**ZnCuS2 (P3m1): adjusting thickness of a film with (11-20) faces to reach a given mean nearest-neighbour distance**

At what thickness of a film with (11-20) faces does ZnCuS2 (P3m1) have a mean nearest-neighbour distance of 2.1984 Å, to within 0.0030 Å? I find out with calculations in the unnamed code, using PBE. Only the settings 3.8, 5.6, 7.5 and 9.4 Å are open to calculation.

At 7.5 Å the result is 2.2365 Å.

This lies too high, but from one point I cannot tell which way the setting should move. A second run at 5.6 Å gives 2.2323 Å.

The change was in the right direction but too small, so I take 3.8 Å next and obtain 2.1970 Å.

The result falls inside the tolerance, and I stop the search at this point.